## Finding the pressure at which SiC (zinc blende) reaches a set mean nearest-neighbour distance

This search finds the pressure that gives SiC (zinc blende) a mean nearest-neighbour distance of 1.8701 Å, within 0.0010 Å. Each run is a PET-OMat-S calculation in UPET. No setting other than 0, 3, 6 and 9 GPa can be run.

Run one, at 6 GPa: 1.8783 Å.

It is known that pressure usually brings the atoms closer together. The value so far is too high, so the search continues with 9 GPa, which yields 1.8707 Å. That result meets the target of 1.8701 Å within the tolerance. The search stops after two runs.